Finding the biaxial strain in the (10-10) plane that gives Ta6CN2 (P312) a chosen strain normal to the plane

The goal is the biaxial strain in the (10-10) plane at which Ta6CN2 (P312) has a strain normal to the plane of -1.3 %, to within 0.1 %. Each run uses BLYP in SIESTA 5.4.2. The choice of setting is limited to -1.6, -0.8, +0.8 and +1.6 %.

A first calculation at -0.8 % gives 0.6 %. The result is too high, and a crystal that is stretched in a plane usually gets thinner across it. So +0.8 % is the next setting. It yields -0.6 %. By a linear estimate, the target lies at about +1.73 %. The closest available setting is +1.6 %, and it gives -1.2 %. Close enough to the target of -1.3 %. The search ends after three runs.